To establish the shear strain between [100] and [001] that gives Zr4Hf2Ni3Pt3Ge6 (P-4m2) a mean nearest-neighbour distance of 2.559 Å (tolerance 0.001 Å), a series of PBEsol calculations was performed with the unnamed plane-wave code. Runs are available at 0, +0.75, +1.5 and +2.25 % and at no other settings.

The first run was performed at +1.5 % and gave 2.565 Å. The result lies above the target. To establish the trend, a second point was calculated at +2.25 %, giving 2.559 Å. The result is within the tolerance, and no further runs were needed. In total the search took two runs.